Control of the strain along [001] under uniaxial stress to set the volume per atom of ScAlN2 (C2/m)

Calculations with PET-OMat-S (UPET) are used to find the strain along [001] under uniaxial stress that brings the volume per atom of ScAlN2 (C2/m) to 9.98 Å³, within 0.01 Å³. Calculations are available only at the following settings: -3, -2, -1 and 0 %.

The search starts at −1 %, giving 10.04 Å³.

The current value is too high. Since stretching a crystal usually gives it more volume, the next run uses −2 % and gives 9.98 Å³.

This meets the target of 9.98 Å³ within tolerance, and the search stops.